## Controlling the density of LiAlO2 (R3m) through the share of Al replaced by Ga

A search was made for the share of Al replaced by Ga at which the density of LiAlO2 (R3m) equals 4.165 g/cm³ to within 0.070 g/cm³, using PBEsol as implemented in the unnamed code. Only the settings 0, 33.3, 66.7 and 100 % can be examined, as the runs are restricted to these values.

The value obtained at 66.7 %, the starting point, is 3.713 g/cm³. The value is too low, but the direction of the required change is not yet known. A calculation at 0 % gives 2.713 g/cm³.

From the last two runs, a linear estimate puts the target at roughly 97 %. The closest setting that can be used is 100 %, where the value is 4.169 g/cm³. That result falls within the tolerance, which brought the search to an end.